Among 10 crystals that contain cadmium, one with a formation energy of -1.1583 eV/atom, within 0.0300 eV/atom, is sought. Candidates are calculated one at a time with PBE in Quantum ESPRESSO.

Already known for each candidate is the mean atomic mass, listed as follows.

\begin{tabular}{lr}
\hline
candidate & mean atomic mass (u) \\
\hline
MgCd2Br6 (P-3m1) & 80.95 \\
Cd4Hg3Te6Se (R3m) & 135.43 \\
CdCuC2O6 (R-3) & 29.60 \\
ZrCd3 (Cu3Au type) & 107.11 \\
ZrCdN2 (R-3m) & 57.91 \\
CdPbCl4 (P4/mmm) & 76.90 \\
Be2Cd2Te3Se (R3m) & 88.08 \\
CdSn2Pb3Te6 (Amm2) & 144.75 \\
Mg2Cd2Te3Se (R3m) & 91.90 \\
MgZnCdPbTe4 (Cm) & 114.96 \\
\hline
\end{tabular}

The choice is guided by earlier results for crystals that contain cadmium, in which the formation energy is mostly higher where the mean atomic mass is higher.

Starting with ZrCd3, the result is -0.1093 eV/atom. Since the result lies above the target, the next candidate should have a lower mean atomic mass. The choice is CdCuC2O6 (29.60 u), giving -1.1651 eV/atom. This is the crystal in question, and no further candidates need be examined.